Finding a minimum direct gap match among crystals that contain indium

Target: minimum direct gap of 0.53 eV, tolerance 0.10 eV, among 13 crystals that contain indium. Minimum direct gap is computed per candidate, using HSEsol in the unnamed plane-wave code. All structures were relaxed with PBE before these calculations.

The table lists the known mean atomic mass of each candidate.

```
candidate    structure  mean atomic mass (u)
ScAl2In3N6        P31m                    44
Sc3InN4          P-6m2                    38
Ti2InNi2P          R3m                    60
Ca2TaInO6       P4/mmm                    47
AlInCu2O4        P-3m1                    42
ZnAlInO4           R3m                    39
GaInCdO4           R3m                    52
ScInCu2O4        P-3m1                    44
Al2Ga2InSb5        R3m                    92
YSc2In2N5          R3m                    48
ScGaInN3          C2/c                    45
In2AsP             R3m                    84
YGa2InN4            Cm                    50
```

Among crystals that contain indium, earlier results link a higher mean atomic mass to a smaller minimum direct gap in most cases. The search uses this to pick the next candidate.

1. Ca2TaInO6 is run first and gives 4.16 eV.
2. This is too high, so a crystal with a higher mean atomic mass comes next: Al2Ga2InSb5, whose mean atomic mass is 92 u. It gives 0.59 eV.

Match found after two runs: this is the crystal that was sought.